The task is to identify which of 11 crystals of the NiAs type has an elastic constant C13 of 110.2 GPa, within 7.0 GPa. The elastic constant C13 is calculated for one candidate at a time with PET-OMat-S in UPET 0.3.1. Earlier calculations provide the mean nearest-neighbour distance for each candidate. These values are given in the following table.

```
candidate,mean nearest-neighbour distance (Å)
WN,2.201
TaN,2.244
ScTe,2.962
NiSe,2.500
ZrSe,2.765
PdPb,2.860
RhPb,2.784
CuSn,2.646
FeSe,2.563
NiS,2.375
AuPb,2.983
```

Within crystals of the NiAs type, earlier results show a lower elastic constant C13 for most of those with a larger mean nearest-neighbour distance. This serves as a guide in choosing among the candidates.

A first calculation, for RhPb, gives 85.2 GPa.

The result lies below the target, so CuSn is taken next because of its smaller mean nearest-neighbour distance of 2.646 Å. It gives 48.5 GPa.

Contrary to the rule of thumb, the result for CuSn is further from the target than before. This shows that the mean nearest-neighbour distance is not all that matters, and the search goes on. With the result too low, a candidate with a smaller mean nearest-neighbour distance is selected, namely NiSe at 2.500 Å. It yields 83.4 GPa.

A straight line through the last two results puts the target at a mean nearest-neighbour distance of about 2.388 Å. Of the remaining candidates, NiS comes nearest (2.375 Å), and it gives 106.8 GPa.

This is the crystal in question, and no further candidates are examined.